### Tuning the lattice parameter b of BiSb3Se6 (R3m) through the share of Se replaced by S

The goal is to find the share of Se replaced by S at which the lattice parameter b of BiSb3Se6 (R3m) comes to 4.0905 Å, give or take 0.0080 Å. The tool for this is rev-vdW-DF2, run in VASP. Runs were possible at a fixed set of values, namely 0, 16.7, 66.7, 91.7 and 100 %.

At 100 %, the first calculation yields 3.9374 Å. Starting at one end of the range gave a value below the target. The search can now only go in one direction. It continues with 91.7 %. The result there is 3.9496 Å. The last step went the right way, but not far enough. The next run goes further, to 66.7 %, and gives 3.9858 Å. The step helped, but it fell short. We go further, to 0 %. There the value is 4.0882 Å. The value falls within the tolerance. With four runs, the search is complete.